**Which of the crystals that contain cobalt has the wanted density?**

Using PET-OMat-S in UPET, we search 9 crystals that contain cobalt for one with a density of 7.31 g/cm³, allowing a deviation of 0.20 g/cm³. Candidates are calculated one at a time. Here are the candidates with their mean atomic mass, which is known in advance.

| candidate | structure | mean atomic mass (u) |
|---|---|---|
| NbCo2Ni | Pmm2 | 67.4 |
| Al3CoCu | I4mm | 40.7 |
| Co4NiCu2Ir | P2/m | 76.7 |
| AlCo2Cu2 | I4/mmm | 54.4 |
| Co3Ni2Pt | I4_1/amd | 81.5 |
| InCo2CuO4 | C2/m | 45.0 |
| Co3Pd | R-3m | 70.8 |
| Al3CoNiRu | P3m1 | 49.9 |
| NaYCo4O8 | F-43m | 34.0 |

Among crystals that contain cobalt, earlier results suggest that the density is mostly higher when the mean atomic mass is higher. The search makes use of this trend.

The first candidate is NaYCo4O8, with a density of 5.27 g/cm³. That is too low. Moving to a higher mean atomic mass, we take Al3CoNiRu, whose mean atomic mass is 49.9 u. Its result is 6.68 g/cm³. From a linear estimate, a mean atomic mass of about 57.0 u should hit the target. Of the remaining crystals, AlCo2Cu2 is closest at 54.4 u, and its result is 7.82 g/cm³. The search ends without finding the crystal. As the rule guiding the search and the results so far suggest, its mean atomic mass should be between 49.9 u and 54.4 u. No candidate that has not yet been tried lies in this interval. Of the crystals computed, AlCo2Cu2 gave the closest value, 7.82 g/cm³.